To find where the lattice parameter a of Se (C2/m) comes to 6.915 Å, within 0.007 Å, we vary the pressure and calculate each setting with PBE in Quantum ESPRESSO. Each candidate setting must come from this list: 0, 0.5, 1 and 2 GPa.

The search opens at 0 GPa with a result of 6.929 Å.

So far the result is too high, and physics points the way: pressure usually shortens the lattice parameters. The search therefore tries 0.5 GPa and obtains 6.892 Å. No setting meets the target. The neighbours 0 GPa and 0.5 GPa bracket 6.915 Å, but both miss it by more than the tolerance allows. Of the two, 0 GPa comes closest with 6.929 Å, and a straight line between them crosses the target near 0.19 GPa.